The aim of this search is to find the biaxial strain in the (0001) plane at which the density of states near the Fermi level of NbWTeS3 (P3m1) reaches 0.54 states/eV per atom, within 0.02 states/eV per atom. Each setting is checked by a calculation with PBE+D3(BJ) in VASP. The available settings are -3, -2, -1 and 0 %, and runs at any other setting are not possible.

A first calculation at 0 % yields 0.69 states/eV per atom. With the starting setting at the edge of what is available and its result above the target, the search can only proceed in one direction. It moves to -1 %, where the calculation returns 0.53 states/eV per atom. The value is close enough to the target, and the workflow ends the search at this point. If the results are interpolated, exactly 0.54 states/eV per atom corresponds to a setting of about -0.94 %.